The aim is to find the strain along [100] under uniaxial stress that brings the mean nearest-neighbour distance of Pb6TeSe2S3 (P2/m) to 3.056 Å, with a tolerance of 0.001 Å. Runs were done with PET-OMat-S in UPET 0.3.1. Apart from -3, -2, -1 and 0 %, no settings are accessible to the runs.

Starting at −3 %, the result is 3.047 Å. The value so far is too low. Since stretching a crystal usually moves its atoms apart, the next run uses −2 %, which gives 3.056 Å. This falls within the tolerance, so the search is complete after two runs.